The goal is to find which of 16 crystals that contain sodium has a formation energy of -1.136 eV/atom, within 0.090 eV/atom. The formation energy is calculated with MACE-MPA-0 in MACE, one candidate at a time. We begin with known values. The following table gives the volume per atom of each candidate from earlier calculations.

\begin{tabular}{lr}
\hline
candidate & volume per atom (Å³) \\
\hline
BaNaCuO2 (C2/c) & 17.943 \\
NaLaRu2O6 (Amm2) & 12.058 \\
NaGaTeSe (P4mm) & 24.234 \\
Na2ZnO2 (Ibam) & 13.882 \\
CsNa2Bi (Heusler) & 35.420 \\
Na7InO4 (Cmmm) & 18.185 \\
NaCu3SO (R3m) & 18.798 \\
NaH2N (I-4) & 12.770 \\
Na4B2O5 (C2/c) & 11.925 \\
NaMgAlO3 (C2/c) & 11.958 \\
Na2TiO3 (C2/c) & 11.419 \\
NaLu2AgO4 (I-4m2) & 13.472 \\
NaInSi2O6 (C2/c) & 12.126 \\
NaBiO2 (P2\_1/m) & 19.806 \\
NaAlGaAgO4 (P-3m1) & 12.064 \\
KNa2AuO2 (Pnnm) & 18.872 \\
\hline
\end{tabular}

We use a trend to guide the search. For crystals that contain sodium, earlier results link a larger volume per atom to a higher formation energy in most cases.

The search begins with NaCu3SO. Its formation energy is -0.546 eV/atom. This is too high. The next choice is Na2ZnO2, which has a smaller volume per atom of 13.882 Å³. Its result is -1.467 eV/atom. The value lies below the target. A crystal with a larger volume per atom is therefore next. This is BaNaCuO2, at 17.943 Å³. The result is -1.630 eV/atom. With BaNaCuO2, the search moved in the wrong direction. This goes against the rule of thumb. Other things besides the volume per atom must matter. The next step follows. Since the value is too low, the search moves to a larger volume per atom. The next candidate is Na7InO4, with 18.185 Å³. It gives -1.115 eV/atom. The target of -1.136 eV/atom is met within the tolerance. The search over crystals took four runs.